### Search over biaxial strain in the (010) plane for a target density of Si7Ge (C2/m)

I wanted to know at which biaxial strain in the (010) plane the density of Si7Ge (C2/m) reaches 2.780 g/cm³, within 0.006 g/cm³. I answered this with calculations using Tersoff in LAMMPS 22 Jul 2025. The answer has to come from runs at -1.5, -0.75, 0, +0.75 and +1.5 %, as I cannot run at any other setting.

My first run was at 0 %, and the result is 2.748 g/cm³. The current value is too low. From physics, stretching a crystal usually lowers its density. The next setting is therefore -1.5 %, and there the value is 2.806 g/cm³. A straight line through the last two runs reaches the target at about -0.83 %. The nearest setting available is -0.75 %, which gives 2.777 g/cm³. I accepted this value, since it lies within the tolerance, and made no further runs.